Finding the pressure that gives Ti2In3Au3 (Amm2) the change in volume per atom we want

We now use MACE and MACE-MPA-0 to find out at what pressure the change in volume per atom of Ti2In3Au3 (Amm2) comes to -4.04 %, allowing a tolerance of 0.20 %. Runs are possible at 1.5, 3, 4.5 and 6 GPa, and at no other settings in between or beyond these.

Our first calculation is at 6 GPa. The result is -5.20 %. As the first run was made at an end of the range and fell short, there is just one direction left to explore. Trying 3 GPa gives -2.88 %.

Using a linear estimate based on the last two runs, the target should lie at about 4.5 GPa. We try 4.5 GPa, the nearest available setting, which gives -4.09 %. This is within the tolerance, so the search ends here.